**Matching a required density within crystals of space group P6/mmm that contain chlorine**

The density of 11 crystals of space group P6/mmm that contain chlorine is calculated one candidate at a time, with PBE in the unnamed code, until one reaches 1.61 g/cm³ within 0.07 g/cm³. Known mean atomic mass of the candidates:

| candidate | mean atomic mass (u) |
|---|---|
| Al4Cl | 28.7 |
| SiCl5 | 34.2 |
| Ag3Cl2 | 78.9 |
| Ti2Cl | 43.7 |
| KTe2Cl | 82.4 |
| AlSi2Cl | 29.7 |
| HCl | 18.2 |
| RbLa2Cl2 | 86.8 |
| B3N2Cl | 16.0 |
| ZnCl4 | 41.4 |
| LaAl4Cl3 | 44.1 |

For crystals of space group P6/mmm that contain chlorine, earlier results link a higher mean atomic mass to a higher density in most cases. The choice follows this rule.

Starting with SiCl5 gives a density of 1.78 g/cm³. This is too high, so the next candidate has a lower mean atomic mass: Al4Cl, with 28.7 u. It gives 2.11 g/cm³. Al4Cl gives a result further from the target, contrary to the rule of thumb. So more than mean atomic mass matters. Since the value is too high, the next candidate has a lower mean atomic mass. That is B3N2Cl, with 16.0 u. Its result is 1.61 g/cm³. The target of 1.61 g/cm³ is met by B3N2Cl, at 1.61 g/cm³, after three runs.